The electron affinity of films that contain barium and a search for a target value

Here the question is which of 10 films that contain barium has an electron affinity of 3.45 eV, within 0.08 eV. To answer it, I calculate the electron affinity with LDA in Quantum ESPRESSO 7.5, one crystal at a time. The geometries were fixed in advance by a relaxation with PBEsol, and these calculations used them as they were. From earlier calculations I already know the band gap of each candidate:

```
candidate	crystal structure	film	band gap (eV)
BaSn2PbS4(010)	–	12 Å, Pb at the surface	1.7
BaSnS2(010)	–	12 Å, Ba at the surface	1.7
BaCl2(001)	–	9 Å, Cl at the surface	5.1
BaP2C(10-10)	R-3m	9.0 Å	0.8
Ba2ZrS4(100)	I4/mmm	12.3 Å	0.8
BaTiSe3(11-20)	P3m1	9.0 Å	0.8
Ba2BrCl3(001)	–	9 Å, Br at the surface	4.9
Ba2Cl3F(001)	–	9 Å, F at the surface	4.8
BaZnO2(10-10)	P3_121	17.0 Å	2.0
Ba2ICl3(001)	–	9 Å, I at the surface	4.1
```

Within films that contain barium, the earlier data show that a larger band gap usually means a smaller electron affinity. This guides which crystal I look at next.

My first calculation is for BaP2C(10-10), and it gives 3.83 eV. That is too high, so I turn to a crystal with a larger band gap: BaSn2PbS4(010), whose band gap is 1.7 eV. It gives 3.50 eV. So this is the crystal the search was after, and I stop here.